# Finding a crystal with a given elastic constant C12 among crystals that contain magnesium

The search covers 12 crystals that contain magnesium. The goal is an elastic constant C12 within 4 GPa of 90 GPa, computed with MACE-MPA-0 in MACE 0.3.16 for one candidate after another. Known formation energies from earlier calculations, one per candidate:

```
candidate              formation energy (eV/atom)
Mg2ZnHgO4 (P4/mmm)                         −1.655
NaMg14Ta (P-6m2)                            0.136
MgPbS2 (P3m1)                              −0.857
Mg4As2Se (P4/mmm)                          −0.553
MgAlAu (half-Heusler)                      −0.408
Mg4HfGeO8 (P3m1)                           −2.684
Lu2MgAl (Heusler)                          −0.244
Mg2ZnGeO4 (P4/mmm)                         −1.869
Mg3CdO4 (P3m1)                             −2.328
Mg4HgO5 (R-3m)                             −2.278
MgZnO2 (R3m)                               −2.162
Mg2ZrTiO6 (R3)                             −3.159
```

In earlier results on crystals that contain magnesium, the elastic constant C12 was mostly lower for those with a higher formation energy. This trend guides the choice.

The search starts with Mg2ZrTiO6, which yields 123 GPa. The result lies above the target. A crystal with a higher formation energy comes next, MgZnO2 (−2.162 eV/atom), and gives 92 GPa. This crystal is the one that was looked for, so the search ends after two runs.